# Finding the biaxial strain in the (0001) plane that gives Y2O3 (P-3m1) a target density

At which biaxial strain in the (0001) plane does the density of Y2O3 (P-3m1) reach 5.453 g/cm³, within 0.006 g/cm³? This is answered here by calculations with mBEEF in VASP 6.6.1. For reference, the available settings are 0, +0.8, +1.6 and +2.4 %, and no others.

A first run is made at 0 %. The result is 5.490 g/cm³.
A value that is too high calls for a change of setting, and stretching a crystal usually lowers its density. The next choice is +1.6 %, with a result of 5.414 g/cm³.
From the last two runs, a linear estimate gives roughly +0.78 %. The next run is at +0.8 %, the nearest available setting, with a result of 5.450 g/cm³.
The value is now close enough to 5.453 g/cm³, and the search ends after three runs.